GaInN2 (R-3m): setting the minimum direct gap by changing the strain along [0001] under uniaxial stress

This search looks for the strain along [0001] under uniaxial stress at which the minimum direct gap of GaInN2 (R-3m) comes to 0.62 eV, within 0.01 eV. Each run uses PBE in FLEUR MaX-R8.1. The crystal structures were relaxed beforehand with another method, PBEsol. Only the values 0, +1, +2 and +3 % can be sampled in the calculations.

We start at +1 %. The result is 0.67 eV. The result is above the target. A single run cannot show the direction, so the next run is at +3 %. It gives 0.56 eV.

From a straight line through the last two points, the target lies at about +1.9 %. The run at +2 % gives 0.62 eV. The value is within the tolerance. No further runs are needed. The search took three runs.

For reference, every run is listed below in the order it was made.

```json
[
  {"strain (%)": 1, "minimum direct gap (eV)": 0.67},
  {"strain (%)": 3, "minimum direct gap (eV)": 0.56},
  {"strain (%)": 2, "minimum direct gap (eV)": 0.62}
]
```